G0W0@PBEsol calculations in VASP are used to find the biaxial strain in the (10-10) plane at which MgZnSe2 (R3m) has a minimum direct gap of 2.52 eV, to within 0.01 eV. The crystal structures had been relaxed with HSE06 before these calculations. The available settings are 0, +0.8, +1.6 and +2.4 %, and no runs can be made at other values.

First run at 0 %: 2.70 eV. The first run used a setting at one end of the available range, and its value came out too high. Only settings on one side remain, so the next run uses +0.8 %. It gives 2.62 eV. On a straight line through the last two runs, the target falls at about +1.80 %. The run at +1.6 %, closest to that, gives 2.52 eV. This meets the target within the tolerance, and no further runs are needed.